Finding the thickness of a film with (11-20) faces that gives NbN (WC type) a target work function

I searched for the thickness of a film with (11-20) faces that gives NbN (WC type) a work function of 3.810 eV, accepting a deviation of 0.010 eV. All runs used PBEsol with CP2K 2026.2. Please keep in mind that only 4.4, 5.9, 7.3 and 8.8 Å can be computed. Intermediate settings are not accessible.

At 7.3 Å, the calculation gives 4.067 eV.

Too high, but with only one run the direction is unknown. A run at 8.8 Å gave 4.079 eV.

Since the previous step went the wrong way, 5.9 Å was tried next and gave 4.012 eV.

The direction was correct but the step too short, so I went on to 4.4 Å, which gave 3.813 eV.

That is close enough to the target of 3.810 eV, and the search concludes after four runs.